Calculations with r2SCAN in VASP 6.6.1 are used to find at which biaxial strain in the (001) plane the volume per atom of PbZrO3 (Amm2) comes to 14.81 Å³, within 0.03 Å³. The available settings are -1.6, -0.8, 0, +0.8 and +1.6 %. No other settings can be run.

We start at 0 %. The result is 14.69 Å³.

The value so far is too low. Since stretching a crystal usually gives it more volume, the next setting is +1.6 %. It gives 14.95 Å³.

Drawing a straight line through the last two results gives about +0.74 %. At +0.8 %, the nearest setting, the result is 14.82 Å³.

This is within the tolerance, so the search ends.